### Biaxial strain in the (100) plane as a handle on the volume per atom of Ti5Mo2C3N4 (Imm2)

The goal is a volume per atom of 9.455 Å³, within 0.040 Å³, for Ti5Mo2C3N4 (Imm2). The setting to adjust is the biaxial strain in the (100) plane, and each run uses PBEsol in VASP. For this exercise, the available settings are limited to -3, -1.5, 0, +1.5 and +3 %.

We start at 0 % and obtain 9.661 Å³. So far the result is too high, and it is known that stretching a crystal usually gives it more volume. The search therefore continues with -3 % and obtains 9.273 Å³. From a linear estimate based on the last two runs, the target lies near -1.6 %. The closest setting we can use is -1.5 %, giving 9.464 Å³. Since this is within the tolerance, no further runs are needed. In total the search took three runs.